The task is to find the strain along [0001] under uniaxial stress that gives SrBi2O6 (P-31m) a volume per atom of 16.754 Å³ within 0.040 Å³. Each run is a MACE-MPA-0 calculation in MACE. The set of possible settings is fixed: -3, -1.5, 0, +1.5 and +3 %.

I started at -3 %, which gives 16.470 Å³.

So far the value is too low. The next setting follows from the fact that stretching a crystal usually gives it more volume, which points to 0 %. Its result is 16.833 Å³.

The target lies between the results at -3 % and 0 %, so the next run is at -1.5 %, between the two. It gives 16.650 Å³.

No available setting hits 16.754 Å³ within the tolerance. The target falls between -1.5 % and 0 %, and of these 0 % comes closest with 16.833 Å³. Linear interpolation between them puts the target at roughly -0.6 %.